Which of 10 crystals that contain nitrogen has a band gap of 1.773 eV, within 0.080 eV? To answer this, we calculate the band gap with HSEsol in the unnamed plane-wave code, one candidate at a time. These calculations start from structures that had been relaxed with PBEsol, not with the method used for the values themselves.

For each candidate we already know the mean atomic mass, as the following table shows.

```
candidate   structure  mean atomic mass (u)
Zr3Ge3N8         Imm2                 43.12
Ga3AlN4          P3m1                 36.52
Al2GaIn3N6       P31m                 46.02
Ga2PN            P3m1                 46.11
Y2Sc2Ga3N7       Imm2                 41.07
YGa2InN4         P3m1                 49.90
Ga2AsN           P3m1                 57.09
Ga2SbN           P3m1                 68.80
TaNbRuN3         Amm2                 69.49
HfTi3N4        P4/mmm                 47.26
```

In earlier results for crystals that contain nitrogen, the mean atomic mass and the band gap have mostly moved in opposite directions, so that a higher mean atomic mass usually means a smaller band gap. We follow this pattern when choosing the next candidate.

For the first candidate, Ga2SbN, the band gap is 0.000 eV. Below the target: a lower mean atomic mass is needed, and YGa2InN4, at 49.90 u, gives 1.763 eV. With this result the search ends: this crystal is the one that was looked for.